Sought is the one among 8 crystals that contain hafnium whose longitudinal speed of sound equals 5.6 km/s within 0.1 km/s. Each candidate is calculated in turn with PET-OMat-S using UPET.

From earlier calculations, the mean nearest-neighbour distance of every candidate is already known, as listed below.

| candidate | structure | mean nearest-neighbour distance (Å) |
|---|---|---|
| HfGe2Sn | P-4m2 | 2.67 |
| ZrHf2CrC4 | C2/m | 2.23 |
| Hf2NbVO8 | Cmm2 | 2.03 |
| Hf2Nb3N5 | R-3m | 2.23 |
| HfZn4Si2GeN8 | P1 | 1.87 |
| Hf2TiSi6 | C222 | 2.61 |
| HfTaCo4Si4 | Cmmm | 2.35 |
| HfFePdSi2 | I-4m2 | 2.45 |

Earlier results for crystals that contain hafnium show that those with a larger mean nearest-neighbour distance mostly have a lower longitudinal speed of sound. This guides the choice of candidates.

The first candidate is HfZn4Si2GeN8, with a longitudinal speed of sound of 6.8 km/s. With the value above the target, ZrHf2CrC4 is tried next for its larger mean nearest-neighbour distance of 2.23 Å. The result is 6.5 km/s. Since the result is too high, the next candidate has a larger mean nearest-neighbour distance. HfFePdSi2, with 2.45 Å, gives 5.6 km/s. This is the crystal that was looked for, and the search ends here.